### Determination of the biaxial strain in the (100) plane at which Al3GaSb3As (Cm) attains a prescribed density

The biaxial strain in the (100) plane at which the density of Al3GaSb3As (Cm) attains 4.523 g/cm³, to within 0.010 g/cm³, is to be determined. For this purpose, calculations are carried out with PBEsol using VASP. The settings open to calculation are restricted to -2, -1, 0, +1 and +2 %.

A value of 4.461 g/cm³ results from the first run, at 0 %. The value obtained so far is too low. Since stretching a crystal usually lowers its density, the next run is made at -1 %, which gives 4.527 g/cm³. The deviation from the target of 4.523 g/cm³ is within the tolerance, so the search stops here, after two runs in all. By interpolation between the calculated points, exactly 4.523 g/cm³ would be obtained at about -0.94 %.